### Finding the biaxial strain in the (0001) plane that gives GeSnTeS (R3m) a chosen volume per atom

Using PBEsol in VASP 6.6.1, we look for the biaxial strain in the (0001) plane that brings the volume per atom of GeSnTeS (R3m) to 24.947 Å³, with a tolerance of 0.050 Å³. The available settings are limited to -3.6, -2.4, -1.2 and 0 %.

At 0 %, the first calculation yields 25.058 Å³.

Our current value is too high, and stretching a crystal usually gives it more volume. The search therefore moves to -1.2 %, which gives 24.790 Å³.

The target of 24.947 Å³ sits between the results for -1.2 % and 0 %, two neighbouring settings, but neither comes within the tolerance. The search therefore ends with no setting found. The closer result belongs to 0 % at 25.058 Å³, and a straight line between the two gives about -0.5 % as the point where the target would be met.